### LiHf2InO6 (R3): setting the volume per atom by varying the strain along [0001] under uniaxial stress

A volume per atom of 11.970 Å³, within 0.020 Å³, is targeted for LiHf2InO6 (R3) by varying the strain along [0001] under uniaxial stress. All runs were made in VASP with PBEsol. The available settings are limited to -2, -1, 0, +1 and +2 %.

The initial run was done at 0 % and yields 12.045 Å³.

The value so far is too high. Since stretching a crystal usually gives it more volume, the next run uses -1 %, which gives 11.968 Å³. The result is close enough to the target of 11.970 Å³, and two runs were needed in total.